Out of 9 films that contain calcium, we want the one with a band gap of 3.8 eV within 0.1 eV. The band gap comes from r2SCAN+D3(BJ)-ATM calculations in the unnamed code, done candidate by candidate.

From earlier calculations we already know the mean nearest-neighbour distance of every candidate. Here they are:

| candidate | crystal structure | film | mean nearest-neighbour distance (Å) |
|---|---|---|---|
| CaSO4(001) | Cmcm | 10.5 Å | 1.62 |
| SrCa4O5(010) | C2/m | 5.1 Å | 2.31 |
| Ca2NCl(11-20) | R-3m | 5.4 Å | 2.42 |
| Ca2Ge3O8(110) | C2/m | 10.3 Å | 1.88 |
| SrCaTi2O6(100) | – | 8 Å, O at the surface | 1.99 |
| KCaCO3F(11-20) | P-6m2 | 5.2 Å | 1.77 |
| Sr3Ca3Ti6Se4O14(100) | – | 8 Å, Se at the surface | 2.09 |
| SrCaZn4P4(010) | C2/m | 6.0 Å | 2.48 |
| Sr3Ca3Ti6S4O14(100) | – | 8 Å, S at the surface | 2.07 |

To pick candidates we lean on earlier results for films that contain calcium: those with a larger mean nearest-neighbour distance mostly have a smaller band gap.

The first candidate is SrCa4O5(010). Its band gap comes out as 1.8 eV. Too low. The next candidate is SrCaTi2O6(100), with a smaller mean nearest-neighbour distance of 1.99 Å, and it gives 2.9 eV. Fitting a straight line to the last two results gives an estimated mean nearest-neighbour distance of 1.73 Å. KCaCO3F(11-20), at 1.77 Å, is the best match left. It yields 4.7 eV. The linear estimate says a mean nearest-neighbour distance of about 1.88 Å. We pick Ca2Ge3O8(110), whose mean nearest-neighbour distance of 1.88 Å is the closest available, and obtain 3.8 eV. With 3.8 eV, Ca2Ge3O8(110) meets the target of 3.8 eV, so we stop here after four runs.